## Finding the strain along [11-20] under uniaxial stress at which AlAs (wurtzite) reaches a target mean nearest-neighbour distance

To answer at which strain along [11-20] under uniaxial stress the mean nearest-neighbour distance of AlAs (wurtzite) reaches 2.431 Å within 0.001 Å, runs with PBEsol in the unnamed code are carried out. Only the settings -3.6, -2.4, -1.2 and 0 % were available for the runs.

With 0 % as the first setting, the result is 2.455 Å. It is known that stretching a crystal usually moves its atoms apart. With the present value too high, the next run therefore uses −1.2 %, which yields 2.446 Å. Linear estimation from the last two runs gives about −3.2 %. Of the available settings, −3.6 % lies nearest, and it yields 2.430 Å. Since this result is close enough to the target of 2.431 Å, the search ends.